TiO2 (rutile): finding the isotropic strain that gives a chosen pressure

I looked for the isotropic strain at which TiO2 (rutile) has a pressure of 18.7 GPa, allowing 1.0 GPa either way, and used PBE in the unnamed code for every run. The settings are limited to -3, -2.4, -1.8, -1.2 and -0.6 %, so any run has to use one of them.

The search began at -1.2 %, with a result of 8.4 GPa. The value so far is too low. Since compressing the lattice raises the pressure, I moved to -1.8 %, which gave 13.2 GPa. A linear estimate from the last two runs points to about -2.49 %. I used -2.4 %, the closest available setting, and it gave 18.4 GPa. Since this lies within the tolerance, no further runs were needed. The search took three runs in total.